## Matching a wanted minimum direct gap within crystals of two elements

Among 11 crystals of two elements, we are looking for a minimum direct gap of 2.840 eV, within 0.200 eV, calculating one candidate after another with HSE06 in the unnamed plane-wave code. All geometries come from an earlier relaxation with PBEsol.

The table gives the known mean atomic mass of each candidate.

| candidate | structure | mean atomic mass (u) |
|---|---|---|
| GeO2 | P3_121 | 35 |
| CdSe | wurtzite | 96 |
| CaTe | NiAs type | 84 |
| ZrS2 | P4_2/nmc | 52 |
| ZnTe | R3m | 96 |
| SiO2 | P2_1/c | 20 |
| ZnF2 | rutile | 34 |
| GaP | zinc blende | 50 |
| Si7Sn | Cm | 39 |
| GeO2 | P2_1/c | 35 |
| ZrO2 | P4_2/nmc | 41 |

In earlier results for crystals of two elements, those with a higher mean atomic mass have tended to show a smaller minimum direct gap, and we use that to choose the next candidate.

Starting with ZrO2, we get a minimum direct gap of 5.805 eV.

That is too high, so we moved to a crystal with a higher mean atomic mass: CaTe, at 84 u. It gives 2.779 eV.

This is the one we were looking for, found after two runs.